I wanted to find the uniaxial strain along z at which ZnS (zinc blende) has a shortest interatomic distance of 2.349 Å, give or take 0.001 Å, and used r2SCAN in the unnamed code to get there. I can only run the calculations at 0, +0.5, +1, +1.5, +2, +2.5 and +3 %, so the answer has to come from one of those settings.

My first run was at +2.5 %, which gives 2.353 Å. The current value is too high. I went to +1.5 % because stretching a crystal usually moves its atoms apart, and that run returned 2.345 Å. Fitting a straight line to the last two points puts the target near +2.00 %, so I ran the closest available setting, +2 %, and got 2.349 Å. That is within the tolerance, so I stopped there.